# Finding the pressure that gives VO2 (P4_2/mnm) a chosen volume per atom

This entry seeks the pressure at which VO2 (P4_2/mnm) has a volume per atom of 9.383 Å³. A deviation of 0.020 Å³ is accepted. The runs use r2SCAN in the unnamed plane-wave code. Runs are available only at the following settings: 0, 2.5, 5 and 10 GPa.

Starting at 0 GPa gives a value of 9.724 Å³. The value so far is too high. It is known that pressure lowers the volume per atom. The next setting is chosen on the side this points to. That setting is 2.5 GPa. It gives 9.628 Å³.

By a linear estimate, the target lies near 8.9 GPa. The next run uses 10 GPa, which is nearest. It gives 9.371 Å³. With 9.371 Å³, the run at 10 GPa lies within the tolerance. The search is complete after three runs.